## Finding the strain along [100] under uniaxial stress at which PbGeO3 (Cm) has the required uniaxial stress

At which strain along [100] under uniaxial stress does the uniaxial stress of PbGeO3 (Cm) reach -0.740 GPa, within 0.090 GPa? This is answered with LDA calculations in VASP. The accessible settings are limited to -2, -1, +1 and +2 %, and no intermediate values can be run.

The first run, at -1 %, gives -0.470 GPa. Physically, more stretching needs more tensile stress. The value so far being too high, the next run uses -2 % and produces -0.942 GPa. No setting meets the tolerance. The target of -0.740 GPa lies between the results for -2 % and -1 %, which are neighbouring settings, but neither result is close enough. The closest is -2 %, with -0.942 GPa. A straight line between the two results reaches the target at about -1.6 %.